The task is to find, among 11 point defects in crystals that contain nitrogen, a crystal whose change in volume per atom is 1.35 % within 0.10 %. I run PET-MAD-S 1.6 in UPET 0.3.1 for one candidate after another. For each candidate, the distance to the site's neighbours is known from earlier work, and I collect the values in the following table.

| candidate | crystal structure | defect | mean distance to neighbours (Å) |
|---|---|---|---|
| Hf2Ta2CN3 | P-6m2 | Mo-doped, cell of 32 atoms | 2.2855 |
| Nb3CN2 | P-6m2 | Sb-doped, cell of 24 atoms | 2.3779 |
| GaAlN2 | Pmn2_1 | Si-doped, cell of 32 atoms | 1.7791 |
| Zr2Hf2TiN5 | R3m | Pb-doped, cell of 40 atoms | 2.4342 |
| Zr2HfTi2N5 | R-3m | 20% C | 2.1730 |
| TiNb2MoN4 | P-3m1 | 25% C | 2.2052 |
| AlGa3P2N2 | P3m1 | O-doped, cell of 32 atoms | 2.1610 |
| WN | WC type | H-doped, cell of 36 atoms | 2.1363 |
| Zr7HfN8 | C2/m | 6.25% C | 2.2753 |
| YSc4InN6 | C2 | C-doped, cell of 36 atoms | 2.2975 |
| TaMoN2 | P-3m1 | 12.5% C | 2.1761 |

To pick candidates, I rely on what earlier results show for point defects in crystals that contain nitrogen: those with a larger distance to the site's neighbours mostly have a larger change in volume per atom. I start with O-doped AlGa3P2N2. The calculation gives 1.16 %. Since the value is too low, I move to TaMoN2 with 12.5% C, whose distance to the site's neighbours is larger at 2.1761 Å. The result is 1.42 %. With this result I have found the crystal I was looking for.